## A screen of crystals of space group F-43m that contain oxygen for a given band gap

The aim is to find, among 10 crystals of space group F-43m that contain oxygen, one with a band gap of 3.08 eV (tolerance 0.07 eV). Candidates are calculated one by one using PBEsol+U in Quantum ESPRESSO 7.5.

Earlier calculations give the following values of volume per atom for the candidates:

```
candidate	volume per atom (Å³)
SrLaTaZnO6	12.7
BaSrTiSnO6	13.0
MgHfTiPbO6	12.6
BaSrHfTiO6	13.2
SrLaNbZnO6	12.6
SnSiO4	22.4
SrYTaZnO6	12.4
SrLaZnSbO6	12.6
TiSiO4	20.6
TiGeO4	22.8
```

For crystals of space group F-43m that contain oxygen, earlier results link a larger volume per atom to a larger band gap in most cases, so candidates were chosen with this in mind.

A first calculation for MgHfTiPbO6 returns 1.78 eV. With the result too low, the next choice is TiSiO4, which has a larger volume per atom (20.6 Å³). The calculation gives 4.23 eV. As the result exceeds the target, the next candidate has a smaller volume per atom. BaSrTiSnO6 (13.0 Å³) yields 3.10 eV. That matches 3.08 eV closely enough, so the search stops after three runs.